# Minimum direct gap of Si7Ge3 (Imm2) as a function of biaxial strain in the (001) plane

For Si7Ge3 (Imm2), we searched for the biaxial strain in the (001) plane at which the minimum direct gap equals 0.389 eV to within 0.010 eV, using PBEsol as implemented in the unnamed code. The setting can take only the values -1.6, -0.8, 0, +0.8 and +1.6 %, and no other values were available for the calculations.

Starting at +1.6 %, we obtain 0.164 eV. Because the first run was made at an extreme setting and its value came out too low, the search can move in one direction only. With +0.8 %, the result is 0.277 eV. Fitting a straight line to the last two points gives an estimate of about +0.01 %. The next run is at the nearest available setting, 0 %, and gives 0.327 eV. The linear estimate based on the last two runs is about −0.99 %. At −0.8 %, the nearest setting available, the result is 0.359 eV. A straight line through the last two runs reaches the target at about −1.55 %. The nearest available setting is −1.6 %, which gives 0.389 eV. This value is close enough to the target of 0.389 eV, and no further runs are needed.